The question is which of the 12 crystals that contain silver reaches a mean nearest-neighbour distance of 2.307 Å within 0.030 Å. Each candidate gets its own calculation with PET-OMAD-S in UPET 0.3.1.

Known beforehand is the mean atomic mass of every candidate:

| candidate | structure | mean atomic mass (u) |
|---|---|---|
| AgPd3 | Cu3Au type | 106.8 |
| MgAg3 | I4/mmm | 87.0 |
| AgAsS | Pnma | 71.6 |
| TaAgO3 | R-3c | 67.4 |
| In4NiAg6Au | Cm | 113.5 |
| AgTe3 | Im-3m | 122.7 |
| LuAgO2 | R-3m | 78.7 |
| Ag3SBr | R3 | 87.1 |
| GaAg2BSe2S2 | C2 | 64.8 |
| Mg4AgAs3 | P-6m2 | 53.7 |
| Ag5IBrCl3 | Imm2 | 85.3 |
| AgNbO3 | Cmcm | 49.8 |

The candidates are crystals that contain silver. In earlier results for such crystals, a higher mean atomic mass mostly went with a larger mean nearest-neighbour distance. This rule guides the search.

1. The first calculation, for TaAgO3, gives 2.066 Å.
2. That is too low. The next candidate has a higher mean atomic mass. It is Ag5IBrCl3, at 85.3 u, and it gives 2.735 Å.
3. Joining the last two results with a straight line gives a target mean atomic mass of about 73.8 u. Next is AgAsS, the closest left at 71.6 u. It gives 2.326 Å.

This crystal meets the target of 2.307 Å. The search stops here.